Goal: find among 13 crystals that contain oxygen a crystal whose Young's modulus is 114.90 GPa, within 10.00 GPa. Each candidate was calculated separately with SevenNet-l3i5 in SevenNet.

The table below lists the formation energy of each candidate, taken from earlier calculations.

| candidate | structure | formation energy (eV/atom) |
|---|---|---|
| ScZn4InO7 | P6_3/mmc | -1.8272 |
| HgGeO3 | R32 | -0.9150 |
| Sc4Se3O3 | R32 | -2.3364 |
| CaHf2SnO6 | P4/mmm | -2.8398 |
| Zr2GeO6 | C222 | -2.6139 |
| Sr2LiAuO4 | P4/mmm | -1.8708 |
| Zn4CdCuO6 | Cm | -1.1474 |
| BaTaNO2 | P4/mmm | -2.3131 |
| Nb8Ag2O21 | C2/m | -2.2510 |
| Gd2TiAlO6 | P4/mmm | -3.1047 |
| Si2As2O | Cmc2_1 | -0.6446 |
| HgSiSnO | R3m | -0.1210 |
| HfSiO4 | Cmmm | -2.9200 |

The choice followed earlier results for crystals that contain oxygen, in which a higher formation energy was mostly accompanied by a lower Young's modulus.

The first candidate was Nb8Ag2O21, and its Young's modulus came out as 150.26 GPa. This was too high, so a crystal with a higher formation energy came next: Sr2LiAuO4, whose formation energy is -1.8708 eV/atom. It gave 110.24 GPa. The result was within the tolerance, and the search ended with this crystal.